Finding the biaxial strain in the (0001) plane that gives Zr2AlC (P6_3/mmc) a target density of states near the Fermi level

To find the biaxial strain in the (0001) plane that brings the density of states near the Fermi level of Zr2AlC (P6_3/mmc) to 0.344 states/eV per atom (within 0.004 states/eV per atom), I ran a series of PBEsol calculations with VASP 6.6.1. The choice is limited to -3, -2, -1 and 0 %, so any answer has to be one of those.

The run at 0 % is the starting point, and it yields 0.333 states/eV per atom. The first run already used the setting at the end of the range, and the value came out too low. That leaves only the settings on one side to try, so the next run was -2 %. It gave 0.371 states/eV per atom.

A linear estimate from the last two runs says about -0.6 %. So the next run is at -1 %, the nearest available, giving 0.344 states/eV per atom. The result is within the tolerance around the target, which ends the search after three runs.